Which of 14 rhenium vacancies has a defect formation energy of 3.180 eV, within 0.200 eV? We answer this by calculating the defect formation energy with PBEsol in VASP 6.6.1, one candidate after the other. We start from the outward shift of the neighbours of the candidates, taken from earlier calculations and collected in the table below.

```
candidate  crystal structure                                      defect  mean outward shift of neighbours (Å)
ReWO6                 P4/mmm                Re vacancy, cell of 31 atoms                                  0.06
NbReSi                 P-62m                Re vacancy, cell of 26 atoms                                 -0.18
Ti2ReB2               P4/mbm                Re vacancy, cell of 29 atoms                                  0.00
IrRe3                 I4/mmm  Re vacancy (site 2 of 2), cell of 31 atoms                                 -0.03
Re3WB8                  Imm2  Re vacancy (site 1 of 2), cell of 23 atoms                                 -0.01
Re                       hcp                Re vacancy, cell of 35 atoms                                 -0.02
ReB2                P6_3/mmc                Re vacancy, cell of 23 atoms                                 -0.02
ReSeS                  F-43m                Re vacancy, cell of 23 atoms                                 -0.03
Re2C                P6_3/mmc                Re vacancy, cell of 23 atoms                                  0.01
VReB4                  P-6m2                Re vacancy, cell of 23 atoms                                  0.02
Ru3Re               P6_3/mmc                Re vacancy, cell of 23 atoms                                 -0.01
ReMoTe2S2               Imm2                Re vacancy, cell of 23 atoms                                 -0.12
Re3As2S3               P-62m                Re vacancy, cell of 23 atoms                                  0.02
AlRe2                 I4/mmm                Re vacancy, cell of 26 atoms                                 -0.03
```

Among rhenium vacancies, a larger outward shift of the neighbours has mostly gone with a higher defect formation energy in earlier results, and the search uses this to choose the next candidate.

The search begins with the Re vacancy in Re, whose defect formation energy is 3.747 eV. That is too high, so the next candidate has a smaller outward shift of the neighbours: the Re vacancy in IrRe3, with -0.03 Å. It gives 3.218 eV. This is the crystal the search was looking for.